**Locating a prescribed elastic constant C13 among crystals of space group R-3**

A search was undertaken among 9 crystals of space group R-3 for an elastic constant C13 of 70.2 GPa, within 3.0 GPa. Candidates are treated individually, with r2SCAN+D3(BJ) in the unnamed plane-wave code. The table below records the volume per atom of the candidates, taken from earlier calculations.

| candidate | volume per atom (Å³) |
|---|---|
| MgTiO3 | 10.12 |
| Lu2O3 | 14.27 |
| MgGeO3 | 9.60 |
| CdAsSe3 | 25.74 |
| NaNbO3 | 12.59 |
| Al2O3 | 8.84 |
| NaTaO3 | 12.62 |
| MgSnO3 | 11.17 |
| CdPSe3 | 24.75 |

Within crystals of space group R-3, earlier results suggest that the elastic constant C13 is mostly lower where the volume per atom is larger. The candidates are chosen with this in mind.

The first candidate is MgSnO3, whose elastic constant C13 comes out as 88.3 GPa. The last result is too high, so a crystal with a larger volume per atom was taken next: Lu2O3, with a volume per atom of 14.27 Å³. It gave 70.2 GPa. The result matches the target of 70.2 GPa, so this is the crystal that was looked for.